Which of 10 crystals that contain hafnium has a mean nearest-neighbour distance of 1.848 Å, within 0.030 Å? We calculate the mean nearest-neighbour distance with MACE-MPA-0 in MACE 0.3.16, one candidate at a time.

Each candidate comes with a known mean atomic mass, listed here.

| candidate | structure | mean atomic mass (u) |
|---|---|---|
| SrCaHfSnO6 | Pmmm | 52.09 |
| HfSiGe2Sn4O16 | Fmmm | 45.11 |
| CaHfO3 | cubic perovskite | 53.31 |
| Zr3Hf2S10 | I4/mmm | 63.42 |
| HfNi2 | cubic Laves | 98.63 |
| HfO2 | P3_221 | 70.16 |
| Ca2HfPbO6 | P4/mmm | 56.18 |
| HfSi5N8 | R-3m | 30.78 |
| ZrHfSi4Sn2O16 | P-4m2 | 36.48 |
| ZrHfSi2O8 | C222 | 37.82 |

Among crystals that contain hafnium, a higher mean atomic mass mostly goes with a larger mean nearest-neighbour distance, as earlier results show. The search uses this relation to choose its candidates.

A first calculation, for ZrHfSi4Sn2O16, returns 1.725 Å. This result is too low, so we turn to a crystal with a higher mean atomic mass: HfSiGe2Sn4O16, whose mean atomic mass is 45.11 u. It gives 1.954 Å. The last two results, joined by a straight line, point to a mean atomic mass of about 41.12 u. Of the candidates left, ZrHfSi2O8 (37.82 u) comes closest, and its calculation returns 1.845 Å. This is the crystal the search looks for, and the search ends after three runs.